### Searching films that contain selenium for a given ionisation energy

Here 10 films that contain selenium are searched for an ionisation energy of 5.82 eV, within 0.06 eV. HSE06 runs in VASP take them one after another. These calculations used structures already relaxed with PBE. The band gap of every candidate is known from earlier calculations and listed below.

```
candidate        crystal structure    film  band gap (eV)
Cd3SeS2(11-20)                P3m1   4.3 Å          2.975
Zn5TeSe2S2(100)              I-4m2   8.1 Å          2.454
NaBiTeSe(11-20)                R3m   8.7 Å          2.002
Cd2TeSe(11-20)                P3m1   6.8 Å          2.432
Sb2Te2Se(010)                   Pm  10.5 Å          0.578
Pb6SeS5(100)                  C2/m  12.8 Å          1.692
SnSe(001)                rock salt  12.1 Å          0.845
ZnHgTeSe(11-20)                R3m   6.6 Å          1.862
ZnSe2(110)                    Pa-3   6.7 Å          1.645
Sc2Se3(010)                   Pnma   5.7 Å          2.231
```

For films that contain selenium, a larger band gap has mostly come with a higher ionisation energy in earlier results, and the choice uses this.

Sb2Te2Se(010) comes first, with an ionisation energy of 5.13 eV. Below target, so ZnSe2(110) is chosen for its larger band gap of 1.645 eV. It yields 5.64 eV. Joining the last two results by a straight line points to a band gap of roughly 2.022 eV. NaBiTeSe(11-20) lies nearest with 2.002 eV and yields 5.37 eV. The result for NaBiTeSe(11-20) moved away from the target, against the rule of thumb. Band gap is not all that counts. To bring the value up, the next candidate has a larger band gap: Zn5TeSe2S2(100) (2.454 eV). It returns 5.84 eV. With this result, the crystal sought is identified.